This entry searches 11 crystals that contain magnesium for a band gap of 1.28 eV, within 0.10 eV. Each candidate is calculated in turn with PBE in the unnamed plane-wave code. The volumes per atom of the candidates come from earlier calculations. They are as follows.

```
candidate,structure,volume per atom (Å³)
MgZn2Sn3O6,P3m1,16.8
BaMgCd4Sb4,P2/m,30.4
Mg3InB,Pm-3m,20.1
MgZnO2,Cmmm,12.8
Mg2ZnGeO4,R3m,10.7
MgIn2As2,R-3m,25.8
Mg4Sb2O9,P-3c1,11.2
Mg3Al2Pd3,Pmm2,16.5
MgPb2TeSe2,Immm,28.7
CaMg2AsN,C2/m,21.7
MgZnGe2O6,R3,10.2
```

For crystals that contain magnesium, the band gap mostly falls as the volume per atom rises. Earlier results show this. The choice of the next candidate follows it. The first run is for BaMgCd4Sb4. Its band gap is 0.00 eV. Below the target. The search turns to Mg3InB, whose volume per atom is 20.1 Å³, a smaller value. Its result is 0.00 eV. This is too low. A crystal with a smaller volume per atom is next: Mg4Sb2O9, with 11.2 Å³. It gives 2.71 eV. A linear estimate from the last two results gives a volume per atom of about 15.9 Å³. The closest remaining candidate is Mg3Al2Pd3, at 16.5 Å³. The result is 0.00 eV. By a straight line through the last two results, the target lies at a volume per atom of about 14.0 Å³. Among those not yet calculated, MgZnO2 is closest, with 12.8 Å³. Its result is 2.00 eV. Search closed without a match after five runs. The results so far and the search rule put the wanted volume per atom between 12.8 Å³ and 16.5 Å³. No untried candidate has a volume per atom in that interval. The closest result was that of MgZnO2, at 2.00 eV.